Matching a wanted electron affinity within films that contain silicon

Among 14 films that contain silicon, we seek one whose electron affinity equals 3.7 eV within 0.1 eV, evaluating the candidates one after another with PBEsol in GPAW.

The band gap of each candidate is known from earlier calculations and is listed in the following table.

| candidate | crystal structure | film | band gap (eV) |
|---|---|---|---|
| Si6GeC(010) | Cm | 3.7 Å | 0.696 |
| Si3PbC4(11-20) | P3m1 | 6.5 Å | 0.418 |
| SnSiO4(100) | Pmn2_1 | 7.4 Å | 0.591 |
| SiGe(110) | zinc blende | 13.8 Å, H-capped | 0.820 |
| CdSiP2(11-20) | R3m | 7.8 Å | 0.503 |
| TaSi3C4(11-20) | P3m1 | 6.3 Å | 0.428 |
| SiSn(100) | Imm2 | 8.4 Å, H-capped | 1.035 |
| SiGe2Pb(11-20) | P3m1 | 4.2 Å | 0.368 |
| MgSiN2(010) | Pna2_1 | 12.9 Å | 3.032 |
| Si3Ge2Sn(010) | Imm2 | 4.0 Å, H-capped | 1.459 |
| Li2CdSiO4(100) | C2/m | 4.8 Å | 2.559 |
| SiGeN2O(100) | P2_1 | 19.2 Å | 2.990 |
| ZnSiN2(100) | Pna2_1 | 10.5 Å | 2.077 |
| SiGeSn(110) | C2/m | 7.9 Å, H-capped | 1.597 |

Previous results for films that contain silicon suggest that their electron affinity mostly falls as the band gap rises, being smaller where the band gap is larger. This relation guided which candidates were tried. Starting with SnSiO4(100), the calculated electron affinity is 5.9 eV. This is too high, so a crystal with a larger band gap comes next: Li2CdSiO4(100), whose band gap is 2.559 eV. It gives 0.6 eV. The straight line through the last two points reaches the target at a band gap near 1.408 eV, and Si3Ge2Sn(010), whose band gap of 1.459 eV is closest among those left, yields 3.3 eV. Following a linear estimate of about 1.296 eV for the band gap, we choose SiSn(100), the closest remaining candidate at 1.035 eV, and obtain 3.5 eV. A linear estimate from the last two results places the target near a band gap of 0.611 eV, so we take Si6GeC(010), the closest remaining candidate at 0.696 eV, which yields 4.4 eV. A straight line through the last two results puts the target at a band gap of about 0.960 eV. Of the remaining candidates, SiGe(110) comes closest (0.820 eV), and it gives 3.6 eV. The search thus ends with this crystal as the one that was sought.